**Selecting from crystals of space group R3 by their minimum direct gaps**

Calculations with LAK, carried out in VASP for one candidate after another, are used to find which of 9 crystals of space group R3 has a minimum direct gap of 2.90 eV within 0.20 eV. Before these calculations, all structures were relaxed with PBE. The table below lists the mean atomic mass of each candidate, which is already known.

\begin{tabular}{lr}
\hline
candidate & mean atomic mass (u) \\
\hline
Li2TaNbS6 & 48.01 \\
LuAlGa2O6 & 43.74 \\
ScIn3O6 & 48.54 \\
Zn2GeSnO6 & 41.81 \\
Li2TaNbO6 & 38.37 \\
Al3GaO6 & 24.67 \\
Li2TaNbSe6 & 76.16 \\
Al2GaInO6 & 33.45 \\
Mg2HfSiO6 & 35.12 \\
\hline
\end{tabular}

Among crystals of space group R3, a higher mean atomic mass has mostly gone together with a smaller minimum direct gap in earlier results, and the search makes use of this.

For Li2TaNbO6, the first candidate, the calculation gives 4.13 eV. With the last value too high, ScIn3O6 is taken next, as its mean atomic mass (48.54 u) is higher. The calculation yields 2.96 eV. This crystal is the one sought, and the search ends after two runs.